Search over strain along [100] under uniaxial stress for a prescribed band gap of Ta2O5 (Cmmm)

We sought the strain along [100] under uniaxial stress at which the band gap of Ta2O5 (Cmmm) reaches 2.49 eV, within 0.01 eV, using r2SCAN calculations in GPAW 26.7.0. All calculations used structures that had been relaxed beforehand with PBE. Runs are available at -3, -1.5, 0, +1.5 and +3 % and at no other settings.

Starting at −1.5 %, we obtain 2.67 eV. The value is too high. A further run at −3 % was needed to determine the direction of the trend, and gives 2.70 eV. The previous step increased the deviation from the target. The next setting, +1.5 %, lies on the opposite side and gives 2.54 eV. A straight line through the last two runs reaches the target at about +2.9 %. The nearest available setting is +3 %, which gives 2.49 eV. As this falls within the tolerance, the search stops, having taken four runs in total.